Among 12 crystals of two elements, which one reaches a band gap of 2.428 eV within 0.100 eV? MVS calculations in VASP 6.6.1 test one candidate at a time. All structures come from an earlier relaxation with HSE06+D3. The mean atomic mass of each candidate is already known:

| candidate | structure | mean atomic mass (u) |
|---|---|---|
| GaSe | P-6m2 | 74.35 |
| SiS2 | P2_1/c | 30.74 |
| BaO | rock salt | 76.66 |
| SnSe2 | P6_3mc | 92.22 |
| PbO | Pbcm | 111.60 |
| WS2 | P6_3/mmc | 82.65 |
| MoSe2 | P6_3/mmc | 84.63 |
| SnS2 | P2_1/c | 60.94 |
| SnS2 | P6_3mc | 60.94 |
| CO2 | rutile | 14.67 |
| NbS3 | P-1 | 47.27 |
| GeS2 | P2_1/c | 45.58 |

The search is guided by a trend seen in earlier results for crystals of two elements: where the mean atomic mass is higher, the band gap is mostly smaller.

The first candidate is SnSe2, with a band gap of 1.444 eV. Since the value lies below the target, BaO is chosen next for its lower mean atomic mass of 76.66 u. It yields 2.436 eV. This is the crystal that was looked for, and the search stops here.